At what strain along [0001] under uniaxial stress does the band gap of MgCN2 (R-3m) come to 5.60 eV, within 0.01 eV? This is answered by calculations with B3LYP, carried out in VASP. All crystal structures in this set come from an earlier relaxation with HSE06. The settings covered by the runs are -3, -2, -1 and 0 %. No other settings can be checked with this data.

At 0 %, the first calculation gives 5.51 eV. The first run used a setting at one end of the available range, and its value came out too low. Only settings on one side of it remain, so the next run uses −2 %. It gives 5.71 eV.

From a straight line through the last two points, the target lies at about −0.9 %. The run at −1 %, which is closest to that, gives 5.61 eV. Since this falls within the tolerance, the search is complete.